**Share of P replaced by As required for a target density in Co2P (Pnma)**

For Co2P (Pnma), the share of P replaced by As that gives a density of 8.99 g/cm³ within 0.07 g/cm³ is determined with PBEsol, using VASP. Only the settings 0, 25, 75 and 100 % are available for runs.

A value of 9.39 g/cm³ results from the initial run at 100 %. 25 % was chosen next and gave 8.40 g/cm³. It was selected because the first run, made at an extreme setting, gave a value that was too high, which leaves only the settings on one side.

The last two runs, joined by a straight line, point to about 70 %. The nearest setting that can be used is 75 %, where 9.04 g/cm³ is found. The result is close enough to 8.99 g/cm³, so the search is ended. In total, three runs were made.